# Finding a target volume per atom among crystals of space group P3m1 that contain carbon

The aim was to find which of 13 crystals of space group P3m1 that contain carbon had a volume per atom of 15.572 Å³, within 0.300 Å³. The volume per atom was calculated for one candidate at a time with rVV10 in the unnamed plane-wave code.

Known values of mean atomic mass for the candidates are listed below.

| candidate | mean atomic mass (u) |
|---|---|
| GeSn6C5 | 70 |
| TaSi4Ge2C3 | 47 |
| HfSi2C3 | 45 |
| GeSn4C3 | 73 |
| TaC | 96 |
| ZrSi2C3 | 31 |
| V3GeSnC3 | 48 |
| ZrSi3Ge2C2 | 43 |
| HfSi3Ge2C2 | 54 |
| NbSiSnC | 63 |
| Si3Ge2Sn2C3 | 50 |
| TiSi2C3 | 23 |
| Ge5C7 | 37 |

Candidates were chosen using a trend seen in earlier results for crystals of space group P3m1 that contain carbon, where a higher mean atomic mass mostly came with a larger volume per atom.

1. GeSn4C3 was taken as the first candidate. Its volume per atom was 19.710 Å³.
2. To bring the value down, a lower mean atomic mass was needed. HfSi2C3, with a mean atomic mass of 45 u, came next and gave 11.748 Å³.
3. The straight line through the two latest results met the target at a mean atomic mass of about 58 u, and HfSi3Ge2C2, at 54 u, was the nearest candidate left. It gave 15.556 Å³.

With this, the crystal matching 15.572 Å³ had been found, after three runs.